We calculate the longitudinal speed of sound of 12 crystals of space group P2/m one after another, with SevenNet-l3i5 in SevenNet, until one lands within 0.04 km/s of 5.13 km/s.

The table lists the volume per atom of every candidate, taken from earlier calculations.

| candidate | volume per atom (Å³) |
|---|---|
| FeCo2Pt | 12.62 |
| GaInAg2O4 | 13.98 |
| NbMo3 | 16.42 |
| Ni3AuSn4 | 18.83 |
| Ni2PtSi4Ge | 14.63 |
| FeCo2Ni | 11.18 |
| FeCo2Pd | 12.56 |
| Cd4SiSnO8 | 12.33 |
| HfTiCr2N4 | 9.53 |
| LaLuF6 | 15.89 |
| LuYF6 | 14.48 |
| Mn2CoNi | 10.55 |

For crystals of space group P2/m, earlier results link a larger volume per atom to a lower longitudinal speed of sound in most cases. The search uses this to pick candidates.

The first calculation treats Ni3AuSn4 and yields 3.85 km/s. That is too low, so the next candidate has a smaller volume per atom: GaInAg2O4, at 13.98 Å³. It gives 4.85 km/s. A straight line through the last two results puts the target at a volume per atom of about 12.62 Å³. Of the remaining candidates, FeCo2Pt comes closest (12.62 Å³) and gives 5.15 km/s. The result matches the target of 5.13 km/s within the tolerance. This is the crystal the search looks for.